Suppose a formation energy of −2.1541 eV/atom is required, within 0.0800 eV/atom. Which of 13 crystals that contain cadmium provides it? We calculate candidates one at a time, using GPAW 26.7.0 with LDA.

For every candidate, the mean atomic mass is known in advance:

```json
[
  {"candidate": "Ca2MgCd3Sb4", "structure": "Cm", "mean atomic mass (u)": 93},
  {"candidate": "Zn5CdHg2Se8", "structure": "Pm", "mean atomic mass (u)": 92},
  {"candidate": "Zn5Cd3S8", "structure": "Pm", "mean atomic mass (u)": 58},
  {"candidate": "SrCdO2", "structure": "R-3m", "mean atomic mass (u)": 58},
  {"candidate": "MgCd2Se3", "structure": "P3m1", "mean atomic mass (u)": 81},
  {"candidate": "Mg2Cd2SeS3", "structure": "Pmm2", "mean atomic mass (u)": 56},
  {"candidate": "ZnCdSiGeO6", "structure": "R3", "mean atomic mass (u)": 37},
  {"candidate": "MgV2CdO7", "structure": "C2", "mean atomic mass (u)": 32},
  {"candidate": "CdNiPd2", "structure": "Pmm2", "mean atomic mass (u)": 96},
  {"candidate": "CdNiPt2", "structure": "C2/m", "mean atomic mass (u)": 140},
  {"candidate": "CdSiBi2", "structure": "P3m1", "mean atomic mass (u)": 140},
  {"candidate": "Mg2Zn4CdCuO8", "structure": "Pm", "mean atomic mass (u)": 38},
  {"candidate": "CdHg3Pb2Se3S3", "structure": "P31m", "mean atomic mass (u)": 122}
]
```

Earlier results for crystals that contain cadmium show that those with a higher mean atomic mass mostly have a higher formation energy. This guides the choice of the next candidate.

1. To start, we take Mg2Cd2SeS3, which gives −1.0453 eV/atom.
2. To bring the result down, the search picks a crystal with a lower mean atomic mass: MgV2CdO7 (32 u). It gives −2.5258 eV/atom.
3. A straight line through the last two results puts the target at a mean atomic mass of about 38 u. Of the remaining candidates, Mg2Zn4CdCuO8 (38 u) comes nearest and gives −1.7747 eV/atom.
4. To bring the value down, ZnCdSiGeO6 is calculated (mean atomic mass 37 u, lower): −2.1086 eV/atom.

Here we have found the crystal in question, and no further run is needed.